### Target entropy at 298 K of Mg (hcp) via control of pressure

This search determines the pressure that brings the entropy at 298 K of Mg (hcp) to 29.6 J/(K·mol of atoms), within 0.1 J/(K·mol of atoms). Calculations use PET-OMAD-S and are performed in UPET 0.3.1. Runs are available only at the following settings: 0, 0.5, 1 and 2 GPa.

Starting at 0 GPa, the result is 31.4 J/(K·mol of atoms).

First run: boundary setting, value too high. Consequently only one direction is open. The next run, with 1 GPa, returns 30.4 J/(K·mol of atoms).

From a linear estimate the target lies at about 1.80 GPa. At 2 GPa, the nearest available setting, the value is 29.6 J/(K·mol of atoms).

The tolerance is met. No further runs are made.

Each run described above appears below, ordered by time of execution.

```
pressure (GPa),entropy at 298 K (J/(K·mol of atoms))
0,31.4
1,30.4
2,29.6
```